Crystals of space group R-3m: which one has the wanted maximum zone-centre phonon frequency without LO shift

The target is a maximum zone-centre phonon frequency without LO shift of 768 cm⁻¹, with a tolerance of 20 cm⁻¹. There are 15 crystals of space group R-3m to choose from. Each maximum zone-centre phonon frequency without LO shift comes from a PBEsol calculation in Quantum ESPRESSO 7.5.

The table below lists the mean nearest-neighbour distance of each candidate. These values come from earlier calculations.

\begin{tabular}{lr}
\hline
candidate & mean nearest-neighbour distance (Å) \\
\hline
Y2ScGaN4 & 2.28 \\
YScAl2N4 & 2.16 \\
LiHF2 & 1.36 \\
Pb2IN & 2.78 \\
K5ICl4 & 3.16 \\
NaYF4 & 2.25 \\
RbTaN2 & 2.31 \\
Zn3CdO4 & 2.16 \\
KAsS2 & 2.72 \\
Ba2TeS & 3.27 \\
Y2ScAlN4 & 2.26 \\
GaInCu2O4 & 1.90 \\
Y2ScInN4 & 2.34 \\
NaAs3 & 2.45 \\
Sr2IN & 2.83 \\
\hline
\end{tabular}

Earlier results for crystals of space group R-3m show a trend. Those with a larger mean nearest-neighbour distance mostly have a lower maximum zone-centre phonon frequency without LO shift. This trend guides the choice of candidates. The first crystal tried is LiHF2, with a maximum zone-centre phonon frequency without LO shift of 1904 cm⁻¹. The last result is too high. A larger mean nearest-neighbour distance should help, so KAsS2 (2.72 Å) is calculated. It gives 280 cm⁻¹. By a straight line through the last two results, the target lies near a mean nearest-neighbour distance of 2.31 Å. The next candidate is RbTaN2, with 2.31 Å. It gives 651 cm⁻¹. This lies below the target. Next is YScAl2N4, whose mean nearest-neighbour distance is smaller, at 2.16 Å. Its result is 710 cm⁻¹. A straight line through the last two results puts the target at a mean nearest-neighbour distance of about 2.01 Å. Of the crystals left, GaInCu2O4 comes nearest, with 1.90 Å. It gives 731 cm⁻¹. Result: none found. The mean nearest-neighbour distance sought lies between 1.36 Å and 1.90 Å, judging by the search rule and the data gathered. Every candidate inside that window has already been tried. The best result belongs to GaInCu2O4, at 731 cm⁻¹.